Problem: among 9 films that contain indium, find one with a surface energy within 0.04 J/m² of 0.90 J/m². Method: MACE-MPA-0+D3(BJ), in MACE, calculating one candidate after another. From earlier calculations we already know the mean nearest-neighbour distance of every candidate. These values are collected in the following table.

<table>
<tr><th>candidate</th><th>crystal structure</th><th>film</th><th>mean nearest-neighbour distance (Å)</th></tr>
<tr><td>GaInTeS(100)</td><td>Pmn2_1</td><td>6.1 Å</td><td>2.5688</td></tr>
<tr><td>InCuO2(11-20)</td><td>P6_3/mmc</td><td>6.7 Å</td><td>1.9133</td></tr>
<tr><td>GaInO3(0001)</td><td>R-3</td><td>18.8 Å</td><td>1.9954</td></tr>
<tr><td>ScInO3(11-20)</td><td>P3m1</td><td>8.4 Å</td><td>2.0557</td></tr>
<tr><td>LiInSe2(010)</td><td>Pna2_1</td><td>4.3 Å</td><td>2.5058</td></tr>
<tr><td>Al2InAsP2(100)</td><td>Imm2</td><td>8.0 Å</td><td>2.3822</td></tr>
<tr><td>InCdAgSe3(010)</td><td>Cm</td><td>4.3 Å</td><td>2.5701</td></tr>
<tr><td>In5SbAs2P2(100)</td><td>Imm2</td><td>4.4 Å</td><td>2.5820</td></tr>
<tr><td>InS(010)</td><td>Pnnm</td><td>5.3 Å</td><td>2.7405</td></tr>
</table>

Among films that contain indium, a larger mean nearest-neighbour distance mostly goes with a lower surface energy, according to earlier results. This helps us choose the next candidate. Our first choice is ScInO3(11-20), which gives 1.54 J/m². We are above the target, so we move to GaInTeS(100), with a larger mean nearest-neighbour distance of 2.5688 Å. Its result is 0.64 J/m². Drawing a straight line through the last two points, we expect the target near a mean nearest-neighbour distance of 2.4206 Å. The closest remaining candidate is Al2InAsP2(100), at 2.3822 Å, which yields 0.88 J/m². Since this crystal meets the target, the search is finished after three runs.